Calculations with MACE-MPA-0, run in MACE, were set up to find the strain along [0001] under uniaxial stress at which the volume per atom of WSiC2 (P6_3mc) reached 11.555 Å³, give or take 0.005 Å³. Only a fixed set of settings was available for the simulations: -4.5, -3, -1.5 and 0 %.

The initial run was made at 0 % and gave 11.660 Å³. With the current value too high, the search drew on a basic fact: stretching a crystal usually gives it more volume. Following it, the next run was made at −1.5 % and gave 11.610 Å³. Fitting a straight line to the last two runs gave an estimate of about −3.1 %. The closest available setting was −3 %, and it yielded 11.575 Å³. A straight line through the last two runs reached the target at about −3.9 %. The nearest available setting was −4.5 %, which gave 11.558 Å³. This result fell within the tolerance, so no further runs were needed. In all, the search took four runs.